Search over shear strain between [1-100] and [11-20] for a chosen mean nearest-neighbour distance of SiC (wurtzite)

Which shear strain between [1-100] and [11-20] gives SiC (wurtzite) a mean nearest-neighbour distance of 1.8649 Å, within 0.0007 Å? Each run is an r2SCAN+D4 calculation in the unnamed plane-wave code. Runs are limited to 0, +1.5, +3 and +4.5 %.

First run at 0 %: 1.8788 Å. With the first run at one end of the range and its value too high, there is only one direction left to search. +1.5 % comes next and yields 1.8739 Å. Drawing a straight line through the last two results gives about +4.3 %. +4.5 % is the nearest setting and yields 1.8646 Å. That is near enough to 1.8649 Å, so the search ends after three runs.